**Selecting among crystals that contain platinum by density of states near the Fermi level**

The question is which of 9 crystals that contain platinum has a density of states near the Fermi level of 0.45 states/eV per atom, within 0.03 states/eV per atom. The density of states near the Fermi level is calculated with r2SCAN in the unnamed code, for one candidate at a time. For each candidate, the mean nearest-neighbour distance is already known from earlier calculations. The following table gives these values.

```
candidate	structure	mean nearest-neighbour distance (Å)
LaPt2B2C	I4/mmm	1.96
InPt5Si	P4/mmm	2.55
NbPtRh2	P4/mmm	2.75
PtGeAs	half-Heusler	2.63
PdPtSi2	Pmc2_1	2.43
DyPtBi	half-Heusler	2.91
NiAu2Pt	P-6m2	2.71
LiPt5	P6/mmm	2.71
AgPt2Ru	P3m1	2.71
```

For crystals that contain platinum, a larger mean nearest-neighbour distance mostly goes with a higher density of states near the Fermi level. The search uses this as a guide.

The first candidate is LaPt2B2C. Its density of states near the Fermi level comes out as 0.34 states/eV per atom.

This lies below the target. A crystal with a larger mean nearest-neighbour distance is tried next: PdPtSi2, at 2.43 Å. The result is 0.26 states/eV per atom.

This is further from the target than before, although the rule of thumb said otherwise. The case of PdPtSi2 shows that the mean nearest-neighbour distance is not all that counts. The search goes on. To bring the value up toward the target, we take InPt5Si, with a larger mean nearest-neighbour distance of 2.55 Å. Its result is 0.39 states/eV per atom.

On a straight line through the last two points, the target lies at a mean nearest-neighbour distance of about 2.61 Å. PtGeAs, with 2.63 Å, is nearest among those left. Its result is 0.44 states/eV per atom.

That matches the target. No further crystal needs to be checked.